At which biaxial strain in the (0001) plane does the maximum zone-centre phonon frequency without LO shift of SiC (P6_3mc) come to 879.92 cm⁻¹, within 2.00 cm⁻¹? This is answered with PBE in VASP 6.6.1. The calculations cover only the settings 0, +1.5, +3 and +4.5 %.

The search starts at 0 %. This gives 894.25 cm⁻¹. Too high a result at the end of the range leaves only one direction open. The first run gave such a result. The next run therefore uses +3 %. It yields 869.30 cm⁻¹. A straight line through the last two runs reaches the target at about +1.7 %. The nearest setting available is +1.5 %. It gives 880.84 cm⁻¹. The result is close enough to the target. The search took three runs.